## Searching crystals of space group P3m1 for a target minimum direct gap

This page records a search among 12 crystals of space group P3m1 for a minimum direct gap of 2.65 eV (tolerance 0.09 eV). Calculations were done one by one with rev-vdW-DF2 in CP2K. Structure relaxation was done earlier with PBEsol, and I kept those structures here.

Known mean atomic mass of the candidates:

```json
[
  {"candidate": "HfSiC2", "mean atomic mass (u)": 57.65},
  {"candidate": "Zn2Pb2SeS3", "mean atomic mass (u)": 90.04},
  {"candidate": "Al2SbAs", "mean atomic mass (u)": 62.66},
  {"candidate": "AlGa2In3P6", "mean atomic mass (u)": 58.06},
  {"candidate": "ScAlBN3", "mean atomic mass (u)": 20.79},
  {"candidate": "TiSiC2", "mean atomic mass (u)": 24.99},
  {"candidate": "Mg2Pb2SeS3", "mean atomic mass (u)": 79.77},
  {"candidate": "TiSi5C6", "mean atomic mass (u)": 21.70},
  {"candidate": "Hg2Pb2SeS3", "mean atomic mass (u)": 123.84},
  {"candidate": "ScAlP2", "mean atomic mass (u)": 33.47},
  {"candidate": "Ga3AlN4", "mean atomic mass (u)": 36.52},
  {"candidate": "ScAlGaN3", "mean atomic mass (u)": 30.61}
]
```

The choice follows a trend seen earlier among crystals of space group P3m1, where a higher mean atomic mass mostly goes with a smaller minimum direct gap.

I began with Mg2Pb2SeS3 and got 1.80 eV. That is too low, so next is a crystal with a lower mean atomic mass: HfSiC2, with 57.65 u. It gives 0.79 eV. HfSiC2 broke the rule of thumb, moving away from the target, so mean atomic mass is only a rough guide. The search continued. Since the result is below the target, I picked ScAlBN3, with a lower mean atomic mass of 20.79 u. Its result is 2.71 eV. That is close enough to 2.65 eV, so the search ends with this crystal.